### Matching a wanted maximum atomic spin moment within films with (10-10) faces

The task is to find, among 9 films with (10-10) faces, a crystal whose maximum atomic spin moment is 3.7 μB within 0.1 μB. Calculations with PBE in Quantum ESPRESSO 7.5 treat one candidate after another.

For each candidate, the density of states near the Fermi level is already known from previous calculations:

```
candidate            crystal structure                    film  DOS within 0.2 eV of the Fermi level (states/eV per atom)
TiFeS2(10-10)                    P-3m1                  11.6 Å                                                       0.73
Ni2Pd(10-10)                 CdI2 type                   4.6 Å                                                       1.85
Nb3Mn3Sn2As4(10-10)                  –  9 Å, Sn at the surface                                                       0.83
MnBi(10-10)                  NiAs type                  11.2 Å                                                       0.49
CoCu(10-10)                  NiAs type                   8.6 Å                                                       1.00
NiCu(10-10)                       R-3m                   4.4 Å                                                       1.20
Fe2Si(10-10)                     P-3m1                  10.2 Å                                                       0.66
CoRh(10-10)                       R-3m                   3.8 Å                                                       1.58
ZnCo(10-10)                     P6/mmm                   7.1 Å                                                       0.93
```

Within films with (10-10) faces, earlier results link a higher density of states near the Fermi level to a smaller maximum atomic spin moment in most cases. This points the search to the next candidate.

The calculation for CoRh(10-10), the first candidate, gives 2.1 μB.

Too low. The next candidate should have a lower density of states near the Fermi level, so we take Nb3Mn3Sn2As4(10-10) (0.83 states/eV per atom). Its result is 3.3 μB.

A straight line through the last two results puts the target at a density of states near the Fermi level of about 0.58 states/eV per atom. Of the remaining candidates, Fe2Si(10-10) comes nearest, with 0.66 states/eV per atom, and it gives 2.6 μB.

Contrary to the expectation from its density of states near the Fermi level, Fe2Si(10-10) is further from the target. We continue with this in mind. To raise the result, we choose MnBi(10-10), whose density of states near the Fermi level of 0.49 states/eV per atom is lower. The calculation gives 3.7 μB.

With a value this close to the target of 3.7 μB, this crystal is the answer, found after four runs.